Setting the band gap of Mg2SnF6 (P-62m) through the choice of strain along [0001] under uniaxial stress

For Mg2SnF6 (P-62m), which strain along [0001] under uniaxial stress brings the band gap to 6.68 eV, within 0.01 eV? Each trial is a GLLB-SC calculation in GPAW. The crystal structures were relaxed beforehand with PBEsol, a different method from the one used here. The available settings are -1, -0.5, 0, +0.5 and +1 %. There are no runs at any other setting.

At -1 %, the result is 6.45 eV. Too low at an extreme setting means the search can only move one way. The next run uses 0 % and returns 6.54 eV. Draw a straight line through the last two points: it hits the target near +1.56 %. We take +1 %, the closest setting, and get 6.67 eV. That is within the tolerance, so the search stops here.

All runs so far, in the sequence in which they were made, are collected below.

| strain (%) | band gap (eV) |
|---|---|
| -1 | 6.45 |
| 0 | 6.54 |
| 1 | 6.67 |